Among 16 crystals that contain antimony, we look for one with an effective hole mass of 1.293 mₑ, within 0.040 mₑ, calculating the effective hole mass with LDA in GPAW for one candidate at a time. All structures were taken from an earlier relaxation with PBE+D3(BJ). The band gap of each candidate is known from earlier calculations and is listed below.

```
candidate      structure  band gap (eV)
BiSbI6              P312          1.762
Sb8Se5S7              Pm          0.808
Sb2SeSI2          Pmc2_1          1.183
Sb8Te5S7              Pm          0.364
ScBi2SbTe4Se2         Pm          0.532
Sb8Te4SeS7            Pm          0.421
Sb4Se3S3          Pmn2_1          0.867
In2SbI            P6_3mc          0.406
Sb4Te3Se3             Pm          0.502
Sc2Sb2Te3S3           Cm          0.550
SbAsS2I2          P2_1/m          0.828
LiNbSb2O6           P4mm          0.513
ScSbTe2Se             Cm          0.440
SbAsSeSI2             Pm          1.111
Sb4Se5S           Pmn2_1          0.750
KNbSb2O6            P4mm          0.666
```

Among crystals that contain antimony, a larger band gap has mostly gone together with a larger effective hole mass in earlier results. This trend guides which candidate we try next. The search starts with Sb4Te3Se3, which gives 0.350 mₑ. This is too low, so we turn to a crystal with a larger band gap: Sb4Se5S, whose band gap is 0.750 eV. It gives 0.867 mₑ. A linear estimate from the two latest results points to a band gap around 0.954 eV, and Sb4Se3S3 (0.867 eV) is the nearest candidate still left. It gives 1.314 mₑ. The result falls within the tolerance, so this is the crystal the search was after.